Candidates for a target formation energy among crystals that contain titanium

Among 9 crystals that contain titanium, one with a formation energy of -1.93 eV/atom, within 0.10 eV/atom, is sought. Calculations use PBE in the unnamed code, one candidate per run.

Candidate mean nearest-neighbour distances from earlier calculations are tabulated below.

```
candidate           structure  mean nearest-neighbour distance (Å)
TiV3SnC3                 P3m1                                 2.06
ZrHfTi2O8                Amm2                                 1.99
TiCoPd3Si10               R3m                                 2.44
TiNbSi2Ge2               F222                                 2.60
TiRuO4                P-42_1m                                 1.95
TiCo                CsCl type                                 2.59
Ti3TaO8                  P2/m                                 1.96
TiGaO3       cubic perovskite                                 2.10
Ti5SnC6                  C2/m                                 2.17
```

For crystals that contain titanium, earlier results show that those with a larger mean nearest-neighbour distance mostly have a higher formation energy. The next candidate is chosen on this basis.

1. Starting with TiV3SnC3, the calculated formation energy is 0.49 eV/atom.
2. To bring the value down, a crystal with a smaller mean nearest-neighbour distance is taken: TiRuO4, at 1.95 Å. Its result is -1.97 eV/atom.

The target of -1.93 eV/atom is met by this crystal, and the search stops here.